### Finding the biaxial strain in its plane at which InBi2SbTe6 (single layer) reaches a given mean nearest-neighbour distance

Consider InBi2SbTe6 (single layer). Calculations with PBE in GPAW are used to find the biaxial strain in its plane at which its mean nearest-neighbour distance equals 3.027 Å, to within 0.001 Å. The setting cannot be varied freely here, because results can be obtained at 0, +0.5, +1 and +2 % and at no other values.

We begin at +1 % and obtain 3.030 Å. At this stage the value is too high. It is known that stretching a crystal usually moves its atoms apart, and so the setting 0 % should bring the value closer to the target. The run gives 3.023 Å. A linear estimate from the last two points puts the target at roughly +0.57 %, so the next run is at +0.5 %, the nearest setting we can use. It yields 3.027 Å. The result is within the tolerance of the target, so we stop here, having made three runs.